We ask at which pressure the volume per atom of WMoO6 (P4/mmm) reaches 13.04 Å³, within 0.03 Å³, and answer with r2SCAN calculations in the unnamed code. We restrict the search to 0, 3, 6 and 12 GPa, since these are the only settings at which a run is possible.

We start with 0 GPa and obtain 13.64 Å³. The value so far is too high. Since pressure lowers the volume per atom, we move to 3 GPa, which gives 13.48 Å³. The last two runs, joined by a straight line, put the target at about 11.3 GPa. We take 12 GPa as the nearest setting and find 13.05 Å³. This result meets the target within the tolerance, and the search ends.